Objective: the strain along [100] under uniaxial stress at which AlGa2Sb3 (Imm2) has a minimum direct gap of 0.492 eV, to within 0.004 eV. Method: PBE as implemented in SIESTA 5.4.2. Crystal structures were relaxed beforehand with PBEsol. Calculations are available only at the following settings: -3, -2, -1 and 0 %.

An initial run at 0 % gives 0.529 eV. With the first result, obtained at the end of the range, exceeding the target, the remaining candidates all lie on one side. −2 % follows and yields 0.493 eV. With this result inside the tolerance, the search concludes after two runs.